Tuning the transverse strain of Mn2Fe2Ni5Pt (P4mm) by means of the strain along [001] under uniaxial stress

For Mn2Fe2Ni5Pt (P4mm), we look for the strain along [001] under uniaxial stress giving a transverse strain of 0.5 %, accepting results within 0.1 %. The calculations use PBE in the unnamed code. Runs are possible at -1, -0.5, +0.5 and +1 % and at no other setting.

A first calculation at -0.5 % returns 0.2 %.

Because a crystal that is stretched in one direction usually shrinks across it and the current value is too low, the workflow selects -1 % as the next setting. It returns 0.5 %.

That is within the tolerance of the target value, and no further runs are needed.